For MgHgTe2 (I-42d), the pressure giving a band gap of 1.676 eV, with a tolerance of 0.010 eV, was searched for. The calculations were carried out at the HSE06 level using the unnamed code. For this search, computations are limited to the settings 0, 1, 2 and 3 GPa.

The search was started at 0 GPa. The result was 1.576 eV. A value below the target was obtained in the first run, which used a setting at one end of the range. The search is therefore continued on the one remaining side, with 2 GPa. The result is 1.759 eV.

According to a straight line through the last two runs, the target lies at about 1.1 GPa. The closest setting available, 1 GPa, gave 1.671 eV. The tolerance is met, and the search is concluded with three runs in total.